## Screening crystals of three elements for a target maximum zone-centre phonon frequency without LO shift

Which of the 15 crystals of three elements reaches a maximum zone-centre phonon frequency without LO shift of 584.0 cm⁻¹, within 40.0 cm⁻¹? To answer this, PBE calculations in VASP 6.6.1 are run for one candidate at a time. From earlier calculations, the mean nearest-neighbour distances of the candidates are as follows.

```
candidate,mean nearest-neighbour distance (Å)
NaBiO2 (R-3m),2.47
Si4PbC5 (R3m),1.91
HfVSi2 (Cmmm),2.55
AlWBi (I4mm),2.80
K8SeS3 (Pm-3m),3.25
NaLi3H4 (Pmmm),2.05
NaAu3Se2 (P-3m1),2.68
LaNbO4 (I4_1/a),1.98
Zn2AlAg (F-43m),2.77
SnPN3 (Amm2),1.73
SrRuO3 (cubic perovskite),2.15
Hg5Te3Se2 (I-4m2),2.80
ScTaO4 (Cmmm),2.01
HfPtSn (half-Heusler),2.76
RbCuTe (P4/nmm),3.03
```

The choice draws on earlier results for crystals of three elements: those with a larger mean nearest-neighbour distance mostly show a lower maximum zone-centre phonon frequency without LO shift.

A first calculation, for NaBiO2, yields a maximum zone-centre phonon frequency without LO shift of 394.4 cm⁻¹. With the result too low, NaLi3H4 is chosen for its smaller mean nearest-neighbour distance of 2.05 Å. It yields 1128.8 cm⁻¹. With the result too high, SrRuO3 is chosen for its larger mean nearest-neighbour distance of 2.15 Å. It yields 560.4 cm⁻¹. With 560.4 cm⁻¹, SrRuO3 meets the target of 584.0 cm⁻¹, after three runs.